Target elastic constant C12 of BeSe (zinc blende): scan over pressure

Calculations with PBEsol in Quantum ESPRESSO 7.5 were run for BeSe (zinc blende) to find the pressure giving an elastic constant C12 of 73.9 GPa, within 3.0 GPa. The available settings were 0, 5, 10 and 20 GPa, and no runs were made at other values.

Starting at 0 GPa, the calculation returned 54.3 GPa. The opening run sat at one end of the range of settings, and its result was too low. That left settings on one side only, and the run at 10 GPa that followed gave 89.8 GPa.

A straight line through the last two runs reached the target at about 5.5 GPa. The nearest available setting was 5 GPa, which gave 72.3 GPa. That result was close enough to 73.9 GPa, so the search stopped after three runs.